The aim is to identify which of 10 crystals that contain boron has an effective electron mass of 0.37 mₑ, within 0.03 mₑ. The effective electron mass is calculated for one candidate at a time with PBEsol in VASP 6.6.1.

Earlier calculations provide the band gap for every candidate, as shown below.

| candidate | structure | band gap (eV) |
|---|---|---|
| AlGa2BP4 | Cm | 0.79 |
| Al2GaB3N6 | P3m1 | 3.43 |
| Ga2B3AsN4 | Imm2 | 0.32 |
| Cu2B2Te3S | C2 | 0.75 |
| Sc3In4BN8 | P3m1 | 0.45 |
| NaZnBO3 | C2/c | 2.97 |
| ScInB2O6 | R32 | 3.65 |
| Al2PbB2O7 | R32 | 4.42 |
| ScGaB2N4 | P-42m | 2.23 |
| LiAgB2Te4 | I-4 | 1.34 |

In earlier results for crystals that contain boron, the band gap and the effective electron mass mostly rise together: a larger band gap goes with a larger effective electron mass. This trend is used in selecting the next candidate. Starting with AlGa2BP4, a value of 0.41 mₑ was obtained. Since the value was above the target, Cu2B2Te3S was tried next, with a smaller band gap of 0.75 eV. The result was 0.39 mₑ. This is within the tolerance of the target, so this crystal is the one sought, and the search was ended after two runs.